Which biaxial strain in the (0001) plane gives ScZnInO4 (R3m) the density we want

For ScZnInO4 (R3m), I look for the biaxial strain in the (0001) plane at which the density comes to 5.423 g/cm³, within 0.008 g/cm³, using LDA in CP2K 2026.2. I can run the calculations at 0, +1, +2 and +3 % and at no other settings.

My first run is at 0 %. It gives 5.590 g/cm³. So far the value comes out too high. I choose +2 % next because stretching a crystal usually lowers its density, and it gives 5.473 g/cm³.

From the last two runs, a linear estimate gives about +2.9 %. The nearest available setting is +3 %, and there I get 5.422 g/cm³. This lies within the tolerance, so I stop the search.